The aim here is a volume per atom of 41.8 Å³ for CsPbBr3 (cubic perovskite), accurate to 0.5 Å³, and the setting to vary is the share of Br replaced by I. All runs use r2SCAN in GPAW. We should keep in mind that runs can only be made at the following settings: 0, 33.3, 66.7 and 100 %.

At 33.3 %, the starting point, the result is 45.0 Å³.

We are too high, but one run does not show which direction lowers the value. A second run at 100 % gives 51.2 Å³.

That moved away from the target. The next run is on the other side, at 0 %, and gives 41.9 Å³.

That meets the tolerance, and we can stop after three runs.